At which strain along [100] under uniaxial stress does the volume per atom of CdSnS2 (P4/mmm) reach 21.577 Å³, within 0.008 Å³? Calculations with PET-OMAD-S in UPET answer this. We can run the calculation at 0, +1, +2 and +3 % only.

Start at 0 %. The result is 21.516 Å³. At this point the value is too low. The next setting follows from a known fact: stretching a crystal usually gives it more volume. So we take +2 %. This gives 21.630 Å³.

Draw a straight line through the last two results. It meets the target near +1.1 %. So the next run is at +1 %, which gives 21.575 Å³. The value lies within the tolerance, so we stop.